# Dependence of the band gap of TlAg3Se2 (C2/m) on the biaxial strain in the (001) plane and choice of a working point

We look for the biaxial strain in the (001) plane that brings the band gap of TlAg3Se2 (C2/m) to 0.276 eV within 0.004 eV, calculating with PBE in VASP 6.6.1. Within this protocol, a run can be made at each of -2.4, -1.6, -0.8 and 0 %, and at no setting outside this list.

Run 1 is made at 0 %. It gives 0.345 eV. The value obtained at the extreme setting used first is too high. This leaves only the settings on one side to be examined, beginning with -0.8 %, for which the calculation gives 0.314 eV. From the last two results a linear estimate of -1.78 % follows. The nearest available setting to this is -1.6 %, which gives 0.278 eV. This meets the target of 0.276 eV: at -1.6 % the value is 0.278 eV. The search took three runs.